CeO2 (fluorite): finding the share of Ce replaced by Zr that gives a chosen density

I looked for the share of Ce replaced by Zr at which the density of CeO2 (fluorite) hits 6.31 g/cm³ (tolerance 0.05 g/cm³), using PBEsol in the unnamed plane-wave code. Runs are only available at 0, 25, 75 and 100 %.

The first run, at 0 %, gives 7.27 g/cm³. The value from the first run, at the edge of the available settings, is too high. That leaves one direction only, and 75 % gives 6.59 g/cm³.

Correct direction, too small a step. Next run at 100 %: 6.30 g/cm³. Close enough to 6.31 g/cm³, so that ends the search after three runs.